Which of 11 crystals that contain chromium has a longitudinal speed of sound of 5.06 km/s, within 0.20 km/s? We answer this by calculating candidates one by one with PET-OMat-S in UPET.

For each candidate, the mean atomic mass is known in advance, as listed here.

```
candidate  structure  mean atomic mass (u)
MnCrTe2       P4/mmm                    91
Cr7W6           R-3m                   113
Cr2WMoN4        Fmm2                    55
CrMoSb4         P2/m                   106
CrRu6Mo         Pmm2                    94
MnCr2Fe       P4/mmm                    54
CrMoAs4         P2/m                    75
CrMoN2      P6_3/mmc                    44
Ti4CrWN6        C2/m                    43
CrPtTe2        P-3m1                   126
HfCrCN          P3m1                    64
```

Earlier results help here. Among crystals that contain chromium, those whose mean atomic mass is higher mostly have a longitudinal speed of sound that is lower, and this guides the choice.

1. We begin with HfCrCN, which gives 7.15 km/s.
2. The result is too high. Following the rule of thumb, we pick CrRu6Mo, which has a higher mean atomic mass of 94 u, and obtain 6.34 km/s.
3. This is too high, so we turn to a crystal with a higher mean atomic mass: Cr7W6, with 113 u. It gives 5.01 km/s.

This crystal is the one we were looking for, found after three runs.